This section looks for one among 13 selenium vacancies in crystals that contain sulfur with a defect formation energy of 2.308 eV, within 0.100 eV. Candidates are calculated one at a time with SevenNet-l3i5 in SevenNet. Below, the outward shift of the neighbours of each candidate is given. All values stem from earlier calculations.

```
candidate   crystal structure                                                                  defect  mean outward shift of neighbours (Å)
Zn5Se2S3                   Cm                              Se vacancy (site 2 of 2), cell of 29 atoms                                -0.080
Zn4TeSeS2                 R3m                                            Se vacancy, cell of 31 atoms                                -0.072
ZnCd2SeS2                P3m1                                            Se vacancy, cell of 23 atoms                                -0.326
Zn6TeSe3S2               P3m1                              Se vacancy (site 1 of 3), cell of 35 atoms                                -0.392
Li3PSe2S2                  C2                                            Se vacancy, cell of 31 atoms                                 0.329
Ge3SnSe3S                 R3m                              Se vacancy (site 2 of 3), cell of 31 atoms                                -0.189
SnSeS                       –                                     Se vacancy, sheet, cell of 35 atoms                                 0.296
GaCuSeS                    Cc  Se vacancy, +0.75% biaxial strain in the (001) plane, cell of 31 atoms                                -0.023
Pb2SeS                   R-3m                                            Se vacancy, cell of 51 atoms                                 0.106
Zn2SeS                  P-4m2                                            Se vacancy, cell of 31 atoms                                -0.103
WSeS                        –                                     Se vacancy, sheet, cell of 35 atoms                                 0.059
Zn3CdSe2S2               P3m1                    Se vacancy (next to 3 Cd and 1 Zn), cell of 31 atoms                                -0.276
ZnCdSeS                  P3m1                    Se vacancy (next to 3 Cd and 1 Zn), cell of 31 atoms                                -0.314
```

Among selenium vacancies in crystals that contain sulfur, the outward shift of the neighbours and the defect formation energy mostly move in opposite directions. So a larger outward shift of the neighbours points to a lower defect formation energy. This guides the next choice.

The first candidate is the Se vacancy in Zn6TeSe3S2. Its defect formation energy comes out as 3.690 eV. Since this is too high, the Se vacancy in Zn5Se2S3 is chosen next. Its outward shift of the neighbours, -0.080 Å, is larger. It gives 3.415 eV. This lies above the target. A crystal with a larger outward shift of the neighbours is tried next: the Se vacancy in Pb2SeS, at 0.106 Å. The result is 1.572 eV. A linear estimate from the last two results places the target near an outward shift of the neighbours of 0.032 Å. The closest remaining candidate is the Se vacancy in WSeS (0.059 Å). It gives 1.978 eV. By a linear estimate, the target needs an outward shift of the neighbours of about 0.021 Å. Among the remaining crystals, the Se vacancy in GaCuSeS is closest (-0.023 Å). It gives 2.257 eV. So this crystal meets the target of 2.308 eV. The search stops.